Exercise: which of 10 crystals that contain arsenic has an estimated Vickers hardness of 3.40 GPa, within 0.20 GPa? The estimated Vickers hardness is calculated with PBEsol in CP2K 2026.2, one candidate at a time.

Each candidate's bulk modulus is known from earlier calculations and is shown in the table.

```
candidate           bulk modulus (GPa)
GaAs (wurtzite)                  65.81
GaAs (zinc blende)               66.57
Al3SbAs2 (P3m1)                  60.81
Al4SbAs3 (P-43m)                 63.16
GaBAsP (R3m)                    100.41
GaIn2AsP2 (P3m1)                 64.92
Al2SbAs (P-4m2)                  58.11
BAs (zinc blende)               133.29
In2SbAs (P-4m2)                  46.75
Al2AsP (R3m)                     75.85
```

Earlier results for crystals that contain arsenic show that those with a higher bulk modulus mostly have a higher estimated Vickers hardness. We use this to choose the next candidate.

For GaIn2AsP2, the first candidate, we get 4.91 GPa.

The value exceeds the target. Next is Al3SbAs2, with a lower bulk modulus, namely 60.81 GPa. The calculation gives 5.18 GPa.

For Al3SbAs2 the value moved the wrong way. The rule of thumb fails here. The bulk modulus alone does not decide the result. We continue. We are too high. A crystal with a lower bulk modulus should help. In2SbAs has 46.75 GPa and gives 3.30 GPa.

This matches the target of 3.40 GPa, so this crystal is the answer.